The question here is the biaxial strain in its plane at which the maximum zone-centre phonon frequency without LO shift of MoS2 (single layer) comes to 465.64 cm⁻¹, within 0.80 cm⁻¹. It is answered by calculations with PBE in CP2K. Calculations can be done at -1.6, -0.8, 0, +0.8 and +1.6 % and at no other setting.

The search begins at 0 %, with a result of 462.04 cm⁻¹. The result falls short of the target, and a single run gives no direction. A second run at +0.8 % yields 458.01 cm⁻¹. A linear estimate from the last two runs puts the target at about −0.71 %. The nearest available setting, −0.8 %, gives 465.82 cm⁻¹. The result lies close enough to 465.64 cm⁻¹, so the search stops after three runs.